I looked for the volume per atom at which NaF (zinc blende) has a band gap of 6.26 eV, allowing 0.02 eV either way, and used r2SCAN in the unnamed plane-wave code for every run. The settings are limited to 15.245, 15.732, 16.219, 16.705 and 17.191 Å³, so any run has to use one of them.

My first run was at 17.191 Å³. It gave 6.07 eV.

The first run, made at the limit of the available settings, produced a value that was too low. All remaining candidates therefore lay on one side of it, and of these I took 16.219 Å³, which gave 6.26 eV. Since this lies within the tolerance, no further runs were needed. The search took two runs in total.